The aim is to find the biaxial strain in its plane at which WMoO6 (single layer) has a film height of 6.628 Å, within 0.030 Å. Method: RPBE in SIESTA. Calculations can be done at -1.5, -0.75, 0, +0.75 and +1.5 % and at no other setting.

At 0 % the result is 6.761 Å. The result is too high, and a single run cannot tell which way to move. At +0.75 % it is 6.626 Å. This is within the tolerance of the target, so the search ends. An interpolation between the runs gives about +0.739 % for exactly 6.628 Å.